This search concerns Ge5Sn3 (P3m1) and its volume per atom. The target is 27.070 Å³, with a tolerance of 0.020 Å³. The setting to vary is the strain along [0001] under uniaxial stress, and the runs use GFN1-xTB in tblite. The available settings are limited to -3.6, -2.4, -1.2 and 0 %.

At 0 %, the first run gives 27.346 Å³. The current value is too high. From physics, stretching a crystal usually gives it more volume. The search therefore moves to -1.2 %. This run gives 27.209 Å³. By a linear estimate, the target lies at about -2.4 %. We take the nearest available setting, -2.4 %. The result is 27.057 Å³. That meets the target of 27.070 Å³. No further runs are needed.